**Finding the pressure that gives AlGaO3 (R32) a target lattice parameter a**

The task is to find the pressure at which AlGaO3 (R32) has a lattice parameter a of 4.8637 Å, to within 0.0020 Å. The calculations use PET-OMAD-S in UPET. We can only run the calculation at the following settings: 0, 2.5, 5 and 7.5 GPa.

The first run, at 2.5 GPa, gives 4.8783 Å. The value so far is too high. Since pressure usually shortens the lattice parameters, the next run uses 5 GPa, which gives 4.8630 Å. With this, we are within the tolerance of the target, and no further runs are needed. By interpolation, the setting for exactly 4.8637 Å is about 4.89 GPa.